Finding the share of Al replaced by In at which AlNi (CsCl type) has a desired bulk modulus

This study addressed the share of Al replaced by In required for a bulk modulus of 155 GPa in AlNi (CsCl type), within 2 GPa. The bulk modulus was calculated with PET-OMAD-S using UPET. Only the settings 0, 33.3, 66.7 and 100 % were available for the calculations.

The first run, at 100 %, gave 126 GPa. Since the opening run at an outermost setting fell short of the target, the search continued on the one remaining side, with 66.7 %, which yielded 137 GPa. A straight line through the last two runs reached the target at about 12 %. The nearest available setting, 0 %, gave 156 GPa. This value fell within the tolerance, so the search was concluded after three runs.

All runs described above are listed below in the order in which they were carried out.

```
share replaced (%)  bulk modulus (GPa)
100                                126
66.7                               137
0                                  156
```